Which of 10 crystals that contain germanium has a minimum direct gap of 0.46 eV, within 0.10 eV? The candidates are calculated one by one with PBEsol in GPAW. For each candidate, the mean nearest-neighbour distance has been obtained in earlier calculations. These values are as follows.

```
candidate          mean nearest-neighbour distance (Å)
HfTiGe2O8 (I-4)                                 1.8394
GeC3O8 (C2)                                     1.4068
Si5Ge6Pb (C2)                                   2.4235
SiGe2Sn (I-42d)                                 2.4684
Si3Ge7 (Imm2)                                   2.4049
GeS2 (I-42d)                                    2.2363
Y4HfGe3O14 (R-3m)                               1.9910
Ge4TeSeS2 (Cm)                                  2.5774
CaGeCS (Pmm2)                                   2.1838
HfSiGeSnO8 (Pmmm)                               1.9280
```

Earlier results for crystals that contain germanium show that those with a larger mean nearest-neighbour distance mostly have a smaller minimum direct gap. This guides the choice of candidates.

The first candidate is GeC3O8, whose minimum direct gap comes out as 3.94 eV. As the value exceeds the target, the next candidate is chosen with a larger mean nearest-neighbour distance. This is GeS2 (2.2363 Å), which yields 2.54 eV. The result lies above the target. Moving to a larger mean nearest-neighbour distance, the next candidate is Ge4TeSeS2, at 2.5774 Å, and it gives 0.20 eV. A straight line through the last two results puts the target at a mean nearest-neighbour distance of about 2.5395 Å. Of those left, SiGe2Sn comes nearest (2.4684 Å), and it gives 0.41 eV. This identifies the crystal sought, after four runs.